# Reaching a wanted band gap in Cd2GeSnO6 (R3) by adjusting the pressure

Using B3LYP in VASP 6.6.1, we search for the pressure at which the band gap of Cd2GeSnO6 (R3) equals 3.017 eV to within 0.040 eV. The crystal structures used here had been relaxed beforehand with PBE. The calculations, however, can be carried out only at 0, 4, 8, 12 and 16 GPa, so any answer has to come from among these settings.

The search opens with a run at 0 GPa, which gives 2.567 eV.

The first run was made at one end of the range of settings, and its value came out too low. Only settings on one side of it are left to try, so we turn next to 8 GPa, which gives 3.033 eV.

That falls within the tolerance, so no further runs are needed, and the search is complete after two runs.